At which pressure does the mean nearest-neighbour distance of YZrPt4 (F-43m) reach 2.80 Å, within 0.01 Å? We answer this with calculations using optB86b-vdW in VASP 6.6.1. Runs are available at 0, 5, 10 and 15 GPa and at no other settings.

Our starting point is 10 GPa, which gives 2.78 Å.

It helps to recall that pressure usually brings the atoms closer together. With the value too low, this points us toward 5 GPa, which gives 2.80 Å. That result is close enough to 2.80 Å, and we can stop.